The thickness of a film with (100) faces at which Cd4HgTe5 (I-4) reaches a chosen ionisation energy

The task was to determine the thickness of a film with (100) faces that brings the ionisation energy of Cd4HgTe5 (I-4) to 4.887 eV within 0.004 eV. I used RPBE in GPAW 26.7.0 for this. The crystal structures had been relaxed beforehand with PBEsol. Only the settings 5.1, 10.3, 15.4 and 20.5 Å can be run, and no values in between.

At 15.4 Å, the first calculation gave 4.875 eV. Since the value was too low and the direction was not yet known, I made a second run at 20.5 Å, obtaining 4.874 eV.

The value moved the wrong way. Going instead to 10.3 Å, on the opposite side, gave 4.885 eV. As this is within the tolerance, no further runs were needed. The search took three runs in total.